# Picking out a crystal with the right band gap from crystals that contain zinc

Our goal is a crystal with a band gap of 1.772 eV, within 0.080 eV, chosen from 9 crystals that contain zinc. The calculations use vdW-DF-cx in SIESTA, and we run them for one candidate at a time. For each candidate, the mean atomic mass is already available. The table below lists it.

```json
[
  {"candidate": "ZnCd2SeS2", "structure": "Imm2", "mean atomic mass (u)": 72.2},
  {"candidate": "Li2ZnSnS4", "structure": "I-4", "mean atomic mass (u)": 40.8},
  {"candidate": "ZnCdSb4", "structure": "F222", "mean atomic mass (u)": 110.8},
  {"candidate": "ZnCd3O4", "structure": "Pmm2", "mean atomic mass (u)": 58.3},
  {"candidate": "ZnAu", "structure": "R-3m", "mean atomic mass (u)": 131.2},
  {"candidate": "BaZnAsF", "structure": "P4/nmm", "mean atomic mass (u)": 74.2},
  {"candidate": "Zn2SeS", "structure": "P-4m2", "mean atomic mass (u)": 60.4},
  {"candidate": "ZnSn2SeS2", "structure": "Imm2", "mean atomic mass (u)": 74.3},
  {"candidate": "CaZnF4", "structure": "Cmmm", "mean atomic mass (u)": 30.2}
]
```

Let us use what is already known about crystals that contain zinc. For these crystals, earlier results show that a higher mean atomic mass mostly comes with a smaller band gap, and this helps us decide which candidate to try.

We begin the search with ZnCd2SeS2. The result is 1.183 eV. Since the value is too low, a crystal with a lower mean atomic mass is chosen next. This is Zn2SeS, with 60.4 u, and it gives 1.737 eV. This falls within the tolerance, so the search is complete after two runs, and this crystal is our answer.